**Adjusting the biaxial strain in the (110) plane to set the minimum direct gap of MgF2 (rutile)**

In this section, the biaxial strain in the (110) plane was sought at which the minimum direct gap of MgF2 (rutile) reached 13.65 eV to within 0.02 eV. The runs were made with QSGW in VASP 6.6.1. Relaxation of the crystal structures had been carried out earlier, with r2SCAN. Only the settings 0, +1, +2 and +3 % were open to calculation.

At +3 %, the first calculation yielded 13.45 eV. A value that was too low came from the first run, which had used the outermost setting. This left settings on a single side, and the run with +1 % that came next gave 13.65 eV. This lay within the tolerance of the target, and the search ended there after two runs.